Which biaxial strain in the (010) plane gives the wanted volume per atom for WMo3Te8 (Imm2)

Target: a volume per atom of 25.38 Å³ for WMo3Te8 (Imm2), within 0.03 Å³. The setting to vary is the biaxial strain in the (010) plane. All runs use rev-vdW-DF2 in VASP. Only -1.5, -1, -0.5 and 0 % can be used. Other settings are not available for runs.

The opening run uses -1.5 %. It yields 24.81 Å³. So far the result is too low. Since stretching a crystal usually gives it more volume, the search moves to -0.5 %. That run gives 25.19 Å³. A linear estimate from the last two runs points to about 0.00 %. The closest setting that can be used is 0 %. The result there is 25.38 Å³. This is within the tolerance. The search ends.

This table repeats each run described above. The rows keep the original order.

\begin{tabular}{lr}
\hline
strain (\%) & volume per atom (Å³) \\
\hline
-1.5 & 24.81 \\
-0.5 & 25.19 \\
0 & 25.38 \\
\hline
\end{tabular}